Searching among crystals that contain lead for a chosen maximum zone-centre phonon frequency without LO shift

Among 8 crystals that contain lead, I looked for one with a maximum zone-centre phonon frequency without LO shift of 362 cm⁻¹ within 20 cm⁻¹, calculating the maximum zone-centre phonon frequency without LO shift with HISS in the unnamed plane-wave code for one candidate at a time. Table 1 lists the volume per atom of each candidate, taken from earlier calculations.

| candidate | structure | volume per atom (Å³) |
|---|---|---|
| V6SnPb | Pm-3 | 14.856 |
| GePbP2 | I-42d | 23.584 |
| BaSrPb2O6 | Imm2 | 14.741 |
| SiGePb6O2 | P4/mmm | 24.149 |
| BaPb2 | CdI2 type | 37.625 |
| PbS | rock salt | 26.320 |
| SiPb2O4 | I4/mmm | 13.001 |
| CsPbBr3 | Pnma | 38.529 |

Within crystals that contain lead, earlier calculations show that the maximum zone-centre phonon frequency without LO shift mostly moves against the volume per atom, such that a larger volume per atom means a lower maximum zone-centre phonon frequency without LO shift. The search followed this trend.

I started the search with BaPb2, whose maximum zone-centre phonon frequency without LO shift came out as 112 cm⁻¹.

The result lies below the target, which calls for a smaller volume per atom. I took PbS, at 26.320 Å³, and its calculation gave 23 cm⁻¹.

For PbS the value moved away from the target rather than toward it. The volume per atom therefore does not account for everything, but I kept using it as a guide. Since the result is below the target, the next candidate was SiPb2O4, with a smaller volume per atom of 13.001 Å³. This gave 740 cm⁻¹.

This is too high, so I turned to a crystal with a larger volume per atom: SiGePb6O2, whose volume per atom is 24.149 Å³. It gave 371 cm⁻¹.

This matches the target of 362 cm⁻¹ within the tolerance, so the search ended here after four runs.